Selecting from crystals that contain tungsten a crystal of given volume per atom

Among 15 crystals that contain tungsten, we look for one whose volume per atom comes to 22.9 Å³ within 0.2 Å³, calculating the volume per atom with PBE+D3(BJ) in VASP 6.6.1 for one candidate after another.

What is known in advance is the mean atomic mass of each candidate, set out below.

```
candidate           mean atomic mass (u)
Nb2WMoSe8 (Pmm2)                   91.45
NbW2MoSe8 (Pmm2)                   99.03
Cu2WS4 (I-42m)                     62.74
WMoTe2Se2 (P2_1/m)                115.49
TaWMo2Te8 (Pm)                    131.46
WMoTe4 (Pmn2_1)                   131.70
W2Te3Se (P-6m2)                   138.24
WSnS4 (Cm)                         71.80
VW3Se8 (P3m1)                     102.85
TaWSn2S8 (P3m1)                    71.56
WMoTe2SeS (P3m1)                  107.67
W3MoTe4S4 (P3m1)                  107.18
CrWSe2S2 (P3m1)                    76.32
VWTe2SeS (P3m1)                   100.17
W3SnSe7S (P3m1)                   104.59
```

For crystals that contain tungsten, earlier results suggest a simple guide: a higher mean atomic mass usually comes with a larger volume per atom. The choice of candidates follows this rule. The search starts with NbW2MoSe8, and the result is 20.1 Å³. This is too low, so a crystal with a higher mean atomic mass comes next: WMoTe4, whose mean atomic mass is 131.70 u. It gives 24.5 Å³. A straight line through the last two results puts the target at a mean atomic mass of about 119.82 u. Of the candidates left, WMoTe2Se2 comes nearest, with 115.49 u, and it gives 22.8 Å³. This is the crystal that was sought, and the search ends here.